Which biaxial strain in the (001) plane gives TeO2 (P4_12_12) a minimum direct gap of 2.81 eV, within 0.01 eV? Runs with PBEsol in VASP settle it. Runs are possible only at the following settings: 0, +1, +2 and +3 %.

First run: +1 %, result 2.89 eV. Too high. One point gives no direction, so the next run is at 0 %, with 2.93 eV.

By a straight line through the last two points, the target lies at about +3.0 %. +3 % is the nearest setting and gives 2.81 eV. The target is met at +3 %, with 2.81 eV.